Choosing from crystals that contain carbon by Young's modulus

Among 8 crystals that contain carbon, the aim is one with a Young's modulus of 247 GPa, within 10 GPa. Candidates are calculated one after another with PET-OMAD-S in UPET.

For each candidate, the volume per atom is known from previous calculations:

| candidate | structure | volume per atom (Å³) |
|---|---|---|
| HfV2CN2 | P3m1 | 9.608 |
| LuZnAlC2 | P-4m2 | 13.830 |
| Y6GaPbBC | P4mm | 23.421 |
| SiGePbC | P3m1 | 19.702 |
| Si4Ge3C | P-43m | 17.906 |
| Nb6CN5 | C2/m | 10.652 |
| KC | I4_1/acd | 25.520 |
| Hf3CN2 | C2/m | 11.659 |

Earlier results for crystals that contain carbon point to a rule that holds for most of them: a larger volume per atom goes with a lower Young's modulus. The candidates were picked on that basis.

1. The first candidate is Hf3CN2, with a Young's modulus of 410 GPa.
2. The value is too high, so a larger volume per atom is needed. SiGePbC, at 19.702 Å³, gives 113 GPa.
3. The linear estimate from the last two results is a volume per atom of about 16.073 Å³. The closest remaining candidate is Si4Ge3C, at 17.906 Å³, giving 127 GPa.
4. Too low. I moved to a smaller volume per atom with LuZnAlC2 (13.830 Å³), which gives 183 GPa.

The search is finished without a match. Going by the results so far and the rule that guided the search, the volume per atom of the wanted crystal should lie between 11.659 Å³ and 13.830 Å³, and none of the untried candidates lies in that range. The closest result was that of LuZnAlC2, at 183 GPa. This took four runs in total.